I looked for the strain along [001] under uniaxial stress at which the minimum direct gap of HfTiO4 (P2_1) reaches 2.99 eV, within 0.01 eV, by calculating it with r2SCAN in GPAW. Only 0, +1, +2 and +3 % can be used as settings.

A first run at 0 % results in 2.96 eV.
The value from the first run, taken at an end of the range, was too low. The settings left to try all lie on the same side of it. Of these, +1 % is next, with a result of 2.99 eV.
This is within the tolerance of the target, so I stopped the search here.